The target is a band gap of 4.664 eV for ScTaO4 (P2/c), within 0.010 eV, and the setting to find is the strain along [001] under uniaxial stress. The runs used r2SCAN in VASP. The available settings for runs are -1.5, 0, +1.5 and +3 %, and no others.

I started at 0 %, which gives 4.607 eV. Too low. One point does not tell which way to move, so the next run is at +3 % and gives 4.451 eV.

Drawing a straight line through the last two results puts the target near -1.1 %. I ran the nearest setting, -1.5 %, and got 4.660 eV. That is close enough to 4.664 eV, so no further runs are needed.